Which of 11 crystals of three elements has a bulk modulus of 49.94 GPa, within 6.00 GPa? The bulk modulus is calculated for one candidate at a time, with PET-OMat-S in UPET. For each candidate, the mean nearest-neighbour distance is already available from earlier calculations.

```
candidate  structure  mean nearest-neighbour distance (Å)
Co2RhRu2         R3m                                 2.57
Pb2SeS          R-3m                                 3.04
TaNbCo4        F-43m                                 2.51
HfSiC2           R3m                                 1.98
NiPdSn2       Pmn2_1                                 2.62
Ge2Sn3Pb        P3m1                                 2.77
HfVO4             Pc                                 1.94
NbV2In          Ama2                                 2.63
Nb2CrMo3        R-3m                                 2.70
Ni3HgC         Pm-3m                                 2.10
MnCoB2        P2_1/m                                 1.97
```

The choice here is guided by earlier results for crystals of three elements: a larger mean nearest-neighbour distance mostly comes with a lower bulk modulus.

We start with NbV2In, which gives 139.01 GPa.

The result lies above the target. The next candidate therefore has a larger mean nearest-neighbour distance: Pb2SeS, at 3.04 Å, which gives 48.13 GPa.

This crystal is the one that was looked for, and the search ends here.